Target: a formation energy of 0.3826 eV/atom, within 0.0400 eV/atom, among 10 crystals of space group P-4m2 that contain nitrogen. Candidates are run one by one with SevenNet-0 in SevenNet 0.13.0. Known volume per atom of the candidates, from earlier calculations, is listed below.

```
candidate  volume per atom (Å³)
ScGaN2                     13.2
KVCuN2                     15.2
GaInN2                     13.8
LuTaN2F2                   11.8
RbVCuN2                    16.2
Cu2NF                      11.9
RbInCuN2                   19.7
CsVCuN2                    17.0
AlBN2                       8.2
GaAlN2                     11.2
```

Earlier results show a pattern for crystals of space group P-4m2 that contain nitrogen. Those with a larger volume per atom mostly also have a higher formation energy, which guides the next pick.

1. First: LuTaN2F2, with a formation energy of -2.2631 eV/atom.
2. Too low. Next comes CsVCuN2, with a larger volume per atom of 17.0 Å³, giving -0.2024 eV/atom.
3. The last two results, on a straight line, call for a volume per atom near 18.5 Å³. RbInCuN2 comes closest with 19.7 Å³ and gives 0.3674 eV/atom.

The match to 0.3826 eV/atom identifies this crystal as the one sought. Three runs were made in all.